Target for Pt8SeS7 (P1): transverse strain of -0.326 %, tolerance 0.060 %. The setting varied is strain along [010] under uniaxial stress. Calculations use CHGNet 0.3.0 in the chgnet package. Only -1.6, -0.8, +0.8 and +1.6 % are open for calculation.

First run at -1.6 % gives 0.644 %. Current result: too high. Because a crystal that is stretched in one direction usually shrinks across it, -0.8 % is the setting to try next. The run gives 0.313 %. The last two runs put the target at about +0.74 % on a straight line. The closest setting, +0.8 %, gives -0.353 %. This result is close enough to -0.326 %, and the search ends.